Screening films with (001) faces by ionisation energy

The task: among 16 films with (001) faces, find one with an ionisation energy of 4.81 eV, within 0.10 eV. Each candidate is calculated in turn with TPSS in VASP. The structures were relaxed beforehand with PBEsol, a different method. Below is the band gap of each candidate, taken from earlier calculations.

| candidate | crystal structure | film | band gap (eV) |
|---|---|---|---|
| TiO2(001) | Pnma | 13.5 Å | 2.78 |
| HfTiO4(001) | – | 7 Å, O at the surface | 3.19 |
| HfO2(001) | P2_1/c | 7.8 Å | 4.53 |
| Ti2SO3(001) | – | 9 Å, S at the surface | 2.08 |
| TiGeO4(001) | P2_1/c | 7.4 Å | 2.05 |
| Si(001) | C2/m | 14.1 Å, H-capped | 0.85 |
| TaInO4(001) | P2/c | 5.2 Å | 3.02 |
| BaSe(001) | rock salt | 13.1 Å | 1.91 |
| PbS(001) | rock salt | 8.9 Å | 0.99 |
| LuN(001) | rock salt | 11.7 Å | 0.17 |
| Sr2TiO4(001) | I4/mmm | 18.8 Å | 2.12 |
| GaInO3(001) | C2/m | 11.8 Å | 0.75 |
| BaSnPbO4(001) | – | 13 Å, Pb at the surface | 2.43 |
| BiS2(001) | C2/m | 13.2 Å | 1.25 |
| Ti2SeO3(001) | – | 9 Å, Se at the surface | 1.74 |
| Ba2SnO4(001) | – | 13 Å, Ba at the surface | 2.62 |

Earlier results for films with (001) faces show a trend. Those with a larger band gap mostly have a higher ionisation energy. This guides the choice.

1. We start with TaInO4(001). The result is 6.92 eV.
2. Too high. We move to a smaller band gap and pick BiS2(001) (1.25 eV). The result is 4.91 eV.

This is within the tolerance. It is the crystal we were looking for.